At which strain along [111] under uniaxial stress does Sn (diamond) attain a uniaxial stress of 0.57 GPa, within 0.10 GPa? PBEsol calculations in the unnamed code address this. Runs are available at -2, -1, +1 and +2 % and at no intermediate values.

Starting from −1 %, the result is −0.58 GPa. Because more stretching needs more tensile stress, a result that is too low points to +2 % as the next setting. This run gives 1.19 GPa.

Linear estimation from the last two points suggests about +0.9 %, so +1 % is run next, yielding 0.57 GPa. Since this matches the target of 0.57 GPa within the tolerance, no further runs are needed.

The complete sequence of calculations is summarized in the following table, in order of execution.

| strain (%) | uniaxial stress (GPa) |
|---|---|
| −1 | −0.58 |
| 2 | 1.19 |
| 1 | 0.57 |